Which of 9 crystals that contain hafnium has a density of 6.7 g/cm³, within 0.1 g/cm³, is determined by calculating the density for one candidate at a time with PBE+U in SIESTA 5.4.2.

Values of mean atomic mass, already known, are tabulated for the candidates below.

```
candidate           mean atomic mass (u)
HfTiPb2O6 (P4mm)                   73.68
BaHf2PbO6 (Pmm2)                   79.75
HfTiO4 (Pmmn)                      48.39
HfTi3O8 (Imm2)                     37.51
HfTi2Pb3O9 (Cmm2)                  69.32
HfTiPb2O6 (Amm2)                   73.68
HfTiO4 (Pmc2_1)                    48.39
Sr2HfTiO6 (P4/mmm)                 49.76
ZrHf2TiO8 (P-42m)                  52.01
```

Earlier results for crystals that contain hafnium show that those with a higher mean atomic mass mostly have a higher density. For crystals that contain hafnium, this is used to guide the choice.

The density of HfTi2Pb3O9, taken first, comes out as 8.5 g/cm³. A lower mean atomic mass is sought because the last value is too high. The candidate Sr2HfTiO6 (49.76 u) is taken and gives 6.2 g/cm³. A straight-line estimate through the last two results gives a mean atomic mass of about 54.01 u. The nearest remaining candidate, ZrHf2TiO8 at 52.01 u, yields 7.8 g/cm³. In total, three runs were made. According to the results and the rule of the search, the mean atomic mass of the wanted crystal should lie between 49.76 u and 52.01 u. Since no untried candidate has a value in that range, the search is stopped. The nearest result was that of Sr2HfTiO6, 6.2 g/cm³.